# Searching among films that contain silicon for a given minimum direct gap

The task: find which of 11 films that contain silicon reaches a minimum direct gap of 1.9 eV, within 0.1 eV, calculating one candidate at a time with PBEsol in VASP 6.6.1. The mean nearest-neighbour distance of the candidates, taken from earlier calculations, is listed below.

| candidate | crystal structure | film | mean nearest-neighbour distance (Å) |
|---|---|---|---|
| Y2Si3N4O3(100) | P-42_1m | 7.6 Å | 1.7322 |
| BSi2As(110) | I-42d | 3.6 Å | 2.0025 |
| Si2GeC(100) | Pmn2_1 | 10.2 Å | 1.9909 |
| TaSi2C3(11-20) | P3m1 | 6.3 Å | 1.8570 |
| Mg2TiSiO6(100) | – | 10 Å, Ti at the surface | 1.8230 |
| Si2Ge2SbN3O2(100) | – | 10 Å, Sb at the surface | 1.8115 |
| In2SiSnO7(010) | Cm | 4.4 Å | 1.8488 |
| Sc2TiSiO7(010) | Cm | 4.3 Å | 1.7738 |
| ZnSi2SnO6(001) | C2/c | 5.1 Å | 1.6954 |
| Zn5Si5Te2C5S3(11-20) | – | 8 Å, Te at the surface | 1.9982 |
| MgSiN2(11-20) | P3m1 | 4.6 Å | 1.7687 |

In earlier results for films that contain silicon, mean nearest-neighbour distance and minimum direct gap mostly move in opposite directions, a larger mean nearest-neighbour distance coming with lower values of minimum direct gap. The next candidate is chosen accordingly.

The search starts with Mg2TiSiO6(100): 3.0 eV. This is above the target. A candidate with a larger mean nearest-neighbour distance should help, and TaSi2C3(11-20) has one, at 1.8570 Å. Its result is 0.2 eV. Linear estimate from the last two results: a mean nearest-neighbour distance of about 1.8364 Å. Next is In2SiSnO7(010), nearest at 1.8488 Å, giving 1.9 eV. The search therefore ends here with the crystal sought.